This search looks for the biaxial strain in the (0001) plane that gives In2SbP (R-3m) a Fermi velocity of 7.87 ×10⁵ m/s, with a tolerance of 0.02 ×10⁵ m/s. All runs use PBEsol in GPAW. Runs are available only at 0, +1, +2 and +3 %.

Starting at 0 % gives a value of 8.11 ×10⁵ m/s. The starting setting lay at the limit of the range, and its value exceeded the target. All remaining candidates lay on one side of it. +2 % was tried next and gave 7.76 ×10⁵ m/s. A linear estimate from the last two results puts the target near +1.4 %. The closest setting is +1 %, which gives 7.88 ×10⁵ m/s. This lies within the tolerance of the target, so the search ends.